I tried to determine the biaxial strain in the (0001) plane at which ScAlN2 (R-3m) reaches a mean nearest-neighbour distance of 2.089 Å, allowing a deviation of 0.001 Å. All runs were done with PBEsol in Quantum ESPRESSO 7.5. The settings available to me were -2.4, -1.6, -0.8 and 0 %, and no others.

The first calculation was at -2.4 %, and the result was 2.079 Å. Because stretching a crystal usually moves its atoms apart, and my value was too low, I tried -1.6 % next and obtained 2.089 Å. The result is within the tolerance, which ended the search after two runs.